The goal is a minimum direct gap of 4.395 eV, within 0.090 eV. The candidates are 11 crystals that contain potassium. We compute them one by one using HSE06 in VASP.

From earlier calculations, we already know the volume per atom of each candidate. Here they are.

\begin{tabular}{lrr}
\hline
candidate & structure & volume per atom (Å³) \\
\hline
KMgF3 & cubic perovskite & 12.823 \\
KLiMgTe2 & I-4m2 & 31.108 \\
KGaS2 & I-42d & 25.446 \\
KMg2GaS4 & I-42m & 23.461 \\
Rb2K2Br2O & I4/mmm & 33.991 \\
KTaO3 & Cmmm & 13.396 \\
K2PtCl6 & Fm-3m & 27.132 \\
KLiHgTe2 & I-4m2 & 31.460 \\
K2S3 & Cmc2\_1 & 28.031 \\
KLiZnTe2 & I-4m2 & 28.996 \\
K3SbO4 & P-43n & 20.932 \\
\hline
\end{tabular}

Here is a rule of thumb for crystals that contain potassium. When the volume per atom is larger, the minimum direct gap is mostly smaller. Earlier results support this, and we use it to choose.

Take K2S3 first. It gives 2.557 eV.

Below target. We go to KMg2GaS4, with its smaller volume per atom of 23.461 Å³, and get 3.837 eV.

The last two results define a straight line. That line reaches the target near a volume per atom of 21.469 Å³. So we take K3SbO4, at 20.932 Å³, and get 4.452 eV.

This meets 4.395 eV within the tolerance. So the search has found its crystal.